Calculations with LDA, run in the unnamed plane-wave code, are used to locate the pressure at which the Fermi velocity of ZrWSiN (R3m) comes to 3.755 ×10⁵ m/s, with a tolerance of 0.020 ×10⁵ m/s. Calculations are available at 0, 5, 10, 15 and 20 GPa and at no other settings.

The search opens with a run at 0 GPa, which gives 3.521 ×10⁵ m/s. Too low a value from the first run, made at the end of the available range, leaves only one direction open. The next run therefore uses 10 GPa and gives 3.761 ×10⁵ m/s. The target of 3.755 ×10⁵ m/s is thereby met within the tolerance, after two runs in all. Exactly 3.755 ×10⁵ m/s would, by interpolation, correspond to roughly 9.75 GPa.